For AlGa2As2P (Imm2) we set out to find the biaxial strain in the (001) plane at which its strain normal to the plane reaches −0.9 %, within 0.1 %, by calculation with PBE in CP2K 2026.2. The set of settings we were able to run comprises -1, -0.5, +0.5 and +1 % and nothing else.

A first run at −1 % yielded 0.9 %. Since a crystal that is stretched in a plane usually gets thinner across it, and the value found so far was too high, the search shifted to +0.5 %, where the result was −0.4 %. A straight line through the last two runs reaches the target at about +1.08 %. The nearest available setting is +1 %, and the run there gave −0.9 %. Since this is within the tolerance, the search was complete.